Which of the crystals that contain germanium has the volume per atom we want

The task is to find, among 11 crystals that contain germanium, one with a volume per atom of 18.129 Å³, give or take 0.400 Å³. Candidates are calculated one by one with PET-OMat-S in UPET. The table below gives the mean atomic mass, already known, for each of the candidates.

```
candidate       structure  mean atomic mass (u)
Ni2PdPtGe4             Pm                  88.7
CoPdSiGe           Pmn2_1                  66.5
Si2Ge2PbC5            R3m                  46.9
Be2GeSnAs4            I-4                  63.6
ZnCu2GeS4             I-4                  49.2
Si4GeC3              Amm2                  27.6
SiGe2C5             I-42m                  29.2
TiVGe4               F222                  64.9
Ni4SiGe3           P2_1/m                  60.1
Sc3Ge2SbTe4Se4       C222                  87.7
Pt2SiGe              Pmm2                 122.7
```

Previous results for crystals that contain germanium suggest a useful rule: where the mean atomic mass is higher, the volume per atom is mostly larger too. The search makes use of this. The search opens with Sc3Ge2SbTe4Se4, and the result is 27.740 Å³. Since the value is above the target, a crystal with a lower mean atomic mass comes next. SiGe2C5, whose mean atomic mass is 29.2 u, yields 9.938 Å³. From the last two results, the linear estimate is a mean atomic mass of about 56.1 u. Ni4SiGe3 comes nearest among those not yet tried, with 60.1 u, and gives 13.266 Å³. The last result is too low. Going to a higher mean atomic mass means CoPdSiGe, with 66.5 u, and its result is 14.140 Å³. That brings the search to a close, empty-handed. Both the rule used to pick candidates and the results in hand indicate that the crystal sought would have a mean atomic mass in the range from 66.5 u to 87.7 u. There is, though, no candidate yet to be tried within that range. Across all four runs, the nearest figure was 14.140 Å³, for CoPdSiGe.